## Search among crystals of space group R3m that contain phosphorus for a set minimum optical phonon frequency

Which of these 11 crystals of space group R3m that contain phosphorus has a minimum optical phonon frequency of 85 cm⁻¹, within 4 cm⁻¹? We calculate the minimum optical phonon frequency one candidate at a time, using PBEsol in CP2K 2026.2.

Volume per atom for each candidate, known from earlier calculations:

| candidate | volume per atom (Å³) |
|---|---|
| In2AsP | 27.241 |
| B2PN | 8.800 |
| BaSnPCl | 31.344 |
| Al2AsP | 22.104 |
| SrSnPCl | 29.027 |
| SnPbPCl | 27.282 |
| KPO3 | 17.170 |
| GeSnPCl | 23.471 |
| AlPN2 | 10.483 |
| Cs4CdAsP | 46.651 |
| GaTlAsP | 25.328 |

For crystals of space group R3m that contain phosphorus, earlier results show a trend: those with a larger volume per atom mostly have a lower minimum optical phonon frequency. The search uses this.

1. We start with B2PN. Result: 292 cm⁻¹.
2. Too high, so we look for a larger volume per atom. BaSnPCl has 31.344 Å³. It gives 71 cm⁻¹.
3. The last two results, on a straight line, point to a volume per atom of about 29.916 Å³. SrSnPCl (29.027 Å³) is nearest and gives 79 cm⁻¹.
4. Linear estimate from the last two results: volume per atom near 27.289 Å³. Closest remaining candidate: SnPbPCl, at 27.282 Å³. Result: 70 cm⁻¹.
5. For SnPbPCl the result moved away from the target. The volume per atom is a rough guide only. We continue. We are below the target, so the next crystal should have a smaller volume per atom. GeSnPCl fits, with 23.471 Å³, and gives 83 cm⁻¹.

That matches the target of 85 cm⁻¹. This is the crystal sought.